Our task is to locate the pressure that brings the lattice parameter a of CdF2 (fluorite) to 5.2886 Å, within 0.0100 Å, by means of PBEsol calculations in VASP. The search is restricted to the settings at which runs can be performed, namely 0, 2.5, 5 and 10 GPa.

We begin at 0 GPa, which yields 5.3962 Å. Because pressure usually shortens the lattice parameters, a result that is too high tells us on which side of the current setting to look. The next run uses 2.5 GPa and yields 5.3576 Å. A linear estimate from the last two results places the target near 7.0 GPa. We therefore run at 5 GPa, the nearest setting available, and obtain 5.3224 Å. The change was in the right sense but too small. The next run is therefore made further on, at 10 GPa, and gives 5.2620 Å. The settings 5 GPa and 10 GPa are neighbours, and their results bracket the target of 5.2886 Å. Neither result, however, lies within the tolerance. The closer of the two is 10 GPa, with 5.2620 Å. A straight line between the two results reaches the target at about 7.8 GPa.